### Finding the strain along [001] under uniaxial stress that gives InAlSb2 (P-4m2) a chosen band gap

This page records a search for the strain along [001] under uniaxial stress at which the band gap of InAlSb2 (P-4m2) comes to 1.83 eV, with a tolerance of 0.01 eV. All runs use PBE0 in PySCF. Structures were not relaxed in these runs but taken from a prior relaxation with PBEsol. The set of possible runs is fixed: 0, +0.8, +1.6 and +2.4 %.

We start at 0 %, which gives 1.96 eV.

With the first run at the end of the available range and its result too high, the search can only move one way. Next is +0.8 %, which gives 1.92 eV.

On a straight line through the two most recent points, the target would be met at about +2.60 %. The closest available setting, +2.4 %, gives 1.83 eV.

That is within the tolerance, and the search is complete.